This section looks for a crystal among 10 films that contain gallium whose ionisation energy is 7.08 eV, within 0.06 eV. Candidates are calculated one after another with PBE0@PBE in GPAW 26.7.0. The geometries come from an earlier relaxation with PBEsol. Earlier calculations give the band gap for every candidate, as listed here.

| candidate | crystal structure | film | band gap (eV) |
|---|---|---|---|
| AlGaIn3As5(010) | Cm | 8.4 Å | 2.3 |
| Ga3SbAsP(010) | Cm | 8.1 Å | 2.2 |
| GaN(10-10) | – | 8 Å, Ga at the surface | 3.6 |
| GaAs(10-10) | wurtzite | 10.4 Å | 2.3 |
| Ga3SbAs2(100) | Imm2 | 4.1 Å | 2.7 |
| GaAlN2(11-20) | P3m1 | 6.3 Å | 4.3 |
| Ga5SbAs4(100) | Imm2 | 8.1 Å | 2.1 |
| Ga3As2P(11-20) | P3m1 | 3.9 Å | 3.1 |
| Ga2O3(0001) | R-3c | 9.0 Å | 5.4 |
| GaAgSe2(110) | I-42d | 6.3 Å | 2.9 |

Guided by earlier results for films that contain gallium, the search assumes that a larger band gap mostly means a higher ionisation energy.

A first calculation for Ga5SbAs4(100) yields an ionisation energy of 5.54 eV.

The result falls short of the target. Moving to a larger band gap, the next candidate is GaN(10-10) (3.6 eV), which gives 6.91 eV.

That is too low, so a crystal with a larger band gap comes next: GaAlN2(11-20), with 4.3 eV. It gives 7.12 eV.

This is the crystal that was looked for, so the search ends here.